The volume per atom of Sn (I4_1/amd) as a function of biaxial strain in the (001) plane

I sought the biaxial strain in the (001) plane at which the volume per atom of Sn (I4_1/amd) comes to 26.91 Å³ with a tolerance of 0.08 Å³, running PBEsol calculations in the unnamed plane-wave code at several settings. Calculations are available only at the following settings: 0, +1.5, +3 and +4.5 %.

A first calculation at +3 % yields 28.00 Å³. It is known that stretching a crystal usually gives it more volume. With the current value too high, this points me towards +1.5 %, where the result is 27.40 Å³. The straight line through the previous two results meets the target near +0.3 %. I chose 0 % as the closest setting and obtained 26.86 Å³. This meets the target of 26.91 Å³ within the tolerance, which concludes the search.